At which pressure does the elastic constant C11 of LiGa2Ir (Heusler) reach 202 GPa, within 3 GPa? Calculations with PBEsol in VASP 6.6.1 answer this. Calculations can be run at 0, 3, 6, 9 and 12 GPa and at no other settings.

The search starts at 12 GPa with a result of 215 GPa.

Result of the first run, at the edge of the range: too high. The search therefore moves to the only side left and runs 6 GPa, obtaining 187 GPa.

Drawing a straight line through the last two runs puts the target at about 9.2 GPa. The run at 9 GPa, nearest to it, gives 201 GPa.

This is within the tolerance, so the search ends.